Goal: which of 10 films that contain scandium has a density of states near the Fermi level of 0.22 states/eV per atom, within 0.05 states/eV per atom? Density of states near the Fermi level calculated one candidate at a time, with PBEsol in GPAW 26.7.0.

Each candidate already has a calculated mean nearest-neighbour distance. The values are below.

| candidate | crystal structure | film | mean nearest-neighbour distance (Å) |
|---|---|---|---|
| ScAlAg2(110) | Heusler | 9.2 Å | 2.777 |
| Sc5In5P4N6(11-20) | – | 8 Å, P at the surface | 2.255 |
| NaScCdHg(110) | P4mm | 4.9 Å | 2.925 |
| Sc3Al(111) | Cu3Au type | 12.6 Å | 3.029 |
| ScSe(001) | rock salt | 5.4 Å | 2.683 |
| Sc2Pt3Si2(010) | Pbam | 4.3 Å | 2.519 |
| ScB2(11-20) | P6/mmm | 7.8 Å | 1.960 |
| Sc3Sn(111) | Cu3Au type | 10.3 Å | 3.124 |
| ScP(110) | rock salt | 7.4 Å | 2.552 |
| ScZnAg2(110) | – | 10 Å, Zn at the surface | 2.765 |

For films that contain scandium, a larger mean nearest-neighbour distance mostly goes with a higher density of states near the Fermi level. That is from earlier results. We use it to pick the next candidate.

Began with ScSe(001), which gives 0.52 states/eV per atom. The value is too high. With a smaller mean nearest-neighbour distance of 2.552 Å, ScP(110) is next and gives 0.22 states/eV per atom. That matches the target of 0.22 states/eV per atom. This is the crystal we looked for.